# Target minimum direct gap: a search across crystals that contain nitrogen

Among 12 crystals that contain nitrogen, I searched for one whose minimum direct gap equals 1.746 eV to within 0.200 eV, using G0W0@PBE calculations in VASP 6.6.1, one candidate at a time. The structures used here are those obtained from an earlier relaxation with PBEsol.

The following table lists the mean atomic mass of each candidate, which was known before the search.

```
candidate         mean atomic mass (u)
Ti2N2O (Cmc2_1)                  27.95
NaSbN2 (R-3m)                    43.19
ScAlB2N4 (P-42m)                 18.70
KNO2 (Cm)                        21.28
Y2InN3 (P-3m1)                   55.78
GaInBN3 (Cm)                     39.56
Ba2H3NO6 (P-62m)                 32.31
YSc2InN4 (P4mm)                  43.71
Y2AlGaN4 (P2/m)                  41.32
YAl2GaN4 (P3m1)                  33.58
CuCSN (R3m)                      30.41
Sc5GaN6 (P-6m2)                  31.55
```

In earlier results for crystals that contain nitrogen, the ones whose mean atomic mass is higher mostly have a minimum direct gap that is smaller. This trend, which I apply only within crystals that contain nitrogen, guided the choice.

The first candidate is Ba2H3NO6, whose minimum direct gap comes out as 5.780 eV. To bring the result down, I turned to YSc2InN4, which has a higher mean atomic mass of 43.71 u. Its result is 1.141 eV. From a linear estimate based on the last two results, the target corresponds to a mean atomic mass near 42.22 u. The closest remaining candidate is Y2AlGaN4, with 41.32 u. Its result is 1.774 eV. This crystal is therefore the one I was looking for.